### Adjusting the strain along [0001] under uniaxial stress to reach a wanted mean nearest-neighbour distance in SiGe (wurtzite)

We want the strain along [0001] under uniaxial stress at which SiGe (wurtzite) has a mean nearest-neighbour distance of 2.367 Å. A deviation of up to 0.003 Å is acceptable. The calculations use r2SCAN in the unnamed code. The calculations are limited to the settings -3.6, -2.4, -1.2 and 0 %.

At 0 %, the calculation gives 2.396 Å. We have a value that is too high. It is known that stretching a crystal usually moves its atoms apart. That points the search toward −1.2 %. With −1.2 % we obtain 2.393 Å.

The value moved toward the target without reaching it. So we go further, to −3.6 %. The result is 2.361 Å. The results at −3.6 % and −1.2 % bracket the target. The next run is at −2.4 %, between the two. This gives 2.377 Å. The settings −3.6 % and −2.4 % are neighbours. The target 2.367 Å lies between their results. Neither result is within the tolerance, however. The closer of the two is −3.6 %, with 2.361 Å. A straight line between the two results reaches the target at about −3.2 %.